A crystal with a longitudinal speed of sound of 4.97 km/s, within 0.10 km/s, was searched for among 13 crystals of two elements. To this end, the longitudinal speed of sound was computed with MACE, using MACE-MPA-0, for one candidate at a time.

Earlier calculations provide the mean nearest-neighbour distance for every candidate. These values are given below.

| candidate | mean nearest-neighbour distance (Å) |
|---|---|
| Ni3Pd (R-3m) | 2.5050 |
| V7Ir (I4/mmm) | 2.5706 |
| CuRu (P3m1) | 2.6098 |
| AlSe (rock salt) | 2.7277 |
| CoW7 (Im-3m) | 2.7235 |
| SiC (zinc blende) | 1.8994 |
| CuIr (P3m1) | 2.6013 |
| ZrNi3 (Cu3Au type) | 2.6608 |
| In4Pd (Ccce) | 2.8050 |
| ThAl3 (P6_3/mmc) | 2.8514 |
| Al3Fe2 (I4/mmm) | 2.4357 |
| Co3Tc (Imm2) | 2.5025 |
| NiSb (NiAs type) | 2.6109 |

Among crystals of two elements, a larger mean nearest-neighbour distance has been found in earlier results to go mostly with a lower longitudinal speed of sound, and the selection was guided accordingly. The first candidate was Al3Fe2, for which a longitudinal speed of sound of 7.30 km/s was obtained. Since the value exceeded the target, CoW7, with a larger mean nearest-neighbour distance of 2.7235 Å, was calculated next, yielding 5.07 km/s. This crystal is therefore the one that was sought, and the search was ended.